A search by change in volume per atom among mercury-doped crystals

Which of 15 mercury-doped crystals has a change in volume per atom of 3.139 %, within 0.100 %? We calculate the change in volume per atom with PET-OMat-S+D3(BJ) in UPET 0.3.1, one candidate at a time. For each candidate, the distance to the site's neighbours is already known from earlier calculations:

| candidate | crystal structure | defect | mean distance to neighbours (Å) |
|---|---|---|---|
| NaLaO2 | R-3m | Hg-doped, cell of 28 atoms | 2.77 |
| RbAu | CsCl type | Hg-doped, cell of 32 atoms | 3.66 |
| AlBP2 | R3m | Hg-doped, cell of 28 atoms | 2.51 |
| InAgO2 | R-3m | Hg-doped, cell of 28 atoms | 2.35 |
| AlGa2InAs4 | R3m | Hg-doped, cell of 48 atoms | 2.62 |
| Al2GaN3 | Cm | Hg-doped, cell of 36 atoms | 2.22 |
| GaIn3Se3S | P3m1 | Hg-doped, −1.6% biaxial strain in the (0001) plane, cell of 32 atoms | 2.70 |
| GaInSe2 | P-6m2 | Hg-doped, cell of 32 atoms | 2.70 |
| Al6GaP7 | Cm | Hg-doped, cell of 42 atoms | 2.52 |
| ZnCdSi2P4 | I-4 | Hg-doped, cell of 40 atoms | 2.54 |
| AlGaIn2SbAs3 | Pm | Hg-doped, cell of 32 atoms | 2.66 |
| ZnO | zinc blende | Hg-doped, cell of 32 atoms | 2.25 |
| Al3GaO6 | R3 | Hg-doped, cell of 40 atoms | 2.32 |
| AlGaIn2P4 | P3m1 | Hg-doped, cell of 32 atoms | 2.53 |
| GaAlP2 | P-4m2 | Hg-doped, cell of 32 atoms | 2.51 |

Earlier results for mercury-doped crystals guide the search. In these crystals, the change in volume per atom is mostly smaller when the distance to the site's neighbours is larger.

For Hg-doped AlGa2InAs4, the first candidate, the calculated change in volume per atom is 0.775 %. The result lies below the target. We therefore turn to Hg-doped Al2GaN3, whose distance to the site's neighbours of 2.22 Å is smaller, and obtain 3.161 %. So the search ends here, with the crystal it looks for.